Here we have 12 films with (001) faces, and we look for one with an electron affinity of 3.891 eV, within 0.100 eV. The electron affinity is calculated for one candidate at a time with PBEsol in VASP 6.6.1. From earlier calculations we already know the band gap of each candidate. Here they are:

| candidate | crystal structure | film | band gap (eV) |
|---|---|---|---|
| LiGaO2(001) | I4_1/amd | 4.3 Å | 0.9 |
| ZrTiO4(001) | P2_1 | 15.2 Å | 2.6 |
| NaCl(001) | rock salt | 5.6 Å | 5.1 |
| GdScO3(001) | Pnma | 10.9 Å | 2.9 |
| CdSb(001) | Pbca | 8.5 Å | 0.7 |
| Si(001) | Cmcm | 12.7 Å, H-capped | 0.5 |
| KTcO4(001) | I4_1/a | 6.3 Å | 3.5 |
| SiO2(001) | rutile | 6.7 Å | 2.4 |
| PbS(001) | rock salt | 14.8 Å | 0.7 |
| TaAlO4(001) | P2/c | 7.3 Å | 3.0 |
| BaCl2(001) | Pnma | 18.7 Å | 5.0 |
| Zr2Hf3O10(001) | – | 8 Å, Zr at the surface | 3.0 |

For films with (001) faces, a larger band gap mostly goes with a smaller electron affinity, as earlier results show. That helps us decide which candidate to try. The first candidate is TaAlO4(001), which gives 3.690 eV. Since the result is too low, the next candidate should have a smaller band gap. We take ZrTiO4(001) (2.6 eV) and get 1.664 eV. ZrTiO4(001) moved us away from the target, which the rule of thumb did not predict. This shows that the band gap is only part of the story. We continue the search. We are below the target, which points to a smaller band gap. The next candidate is Si(001), with a band gap of 0.5 eV, and it gives 3.923 eV. This crystal matches the target of 3.891 eV, so we are done after three runs.